A target Debye temperature among crystals with the zinc-blende structure

Using ABINIT 10.8.3 and PBEsol, the Debye temperature of 8 crystals with the zinc-blende structure is calculated one candidate at a time until a value of 428 K within 10 K is found. The mean nearest-neighbour distance of each candidate is known from earlier calculations and is listed below.

```
candidate,mean nearest-neighbour distance (Å)
SiSn,2.5969
GaP,2.3569
GaAs,2.4515
SnC,2.1801
BAs,2.0650
BeTe,2.4291
HgSe,2.6597
AlN,1.8952
```

For crystals with the zinc-blende structure, earlier results indicate that the Debye temperature is mostly lower where the mean nearest-neighbour distance is larger. Candidates are chosen accordingly.

The Debye temperature of AlN, taken first, comes out as 919 K. As the last value lies above the target, BeTe, with a larger mean nearest-neighbour distance of 2.4291 Å, follows. It yields 337 K. By linear estimate, the target corresponds to a mean nearest-neighbour distance of about 2.3456 Å. The next candidate is therefore GaP, whose mean nearest-neighbour distance is 2.3569 Å. It gives 435 K. This crystal is therefore the one sought, and the search ends after three runs.